**Screening of crystals that contain chromium for density of states near the Fermi level**

Which of 9 crystals that contain chromium has a density of states near the Fermi level of 0.491 states/eV per atom, within 0.020 states/eV per atom? To answer this, the density of states near the Fermi level is calculated for one candidate at a time with LDA in VASP. The crystal structures were relaxed beforehand with PBEsol. Each candidate's mean atomic mass, known beforehand, is given in the following table.

```
candidate,structure,mean atomic mass (u)
CaY2CrO6,R-3,36.6
TiCrN2,R-3m,32.0
TiNbCrN3,P3m1,39.1
NbCrS4,Cmmm,45.5
Cr6AlGa,Pm-3,51.1
Cr2NiS4,C2/m,41.6
KCrF3,cubic perovskite,29.6
VCrS4,Cmmm,38.5
MnCrB8,P2/m,19.3
```

Previous results show a trend within crystals that contain chromium: a higher mean atomic mass mostly goes with a higher density of states near the Fermi level. The search uses this to choose. First in line is KCrF3. Its calculated density of states near the Fermi level is 0.185 states/eV per atom. Too low a result leads to NbCrS4, a candidate with a higher mean atomic mass (45.5 u). The calculation gives 0.583 states/eV per atom. Joining the last two results by a straight line gives a mean atomic mass of roughly 41.8 u for the target. With a mean atomic mass of 41.6 u, Cr2NiS4 is the closest of those left, and its result is 0.625 states/eV per atom. Against expectation from the mean atomic mass, the value for Cr2NiS4 lies further from the target. Other factors evidently play a part, and the search continues. Because the last result is too high, TiCrN2 is chosen next for its lower mean atomic mass, 32.0 u. It yields 0.483 states/eV per atom. That crystal meets the target of 0.491 states/eV per atom, and the search stops here.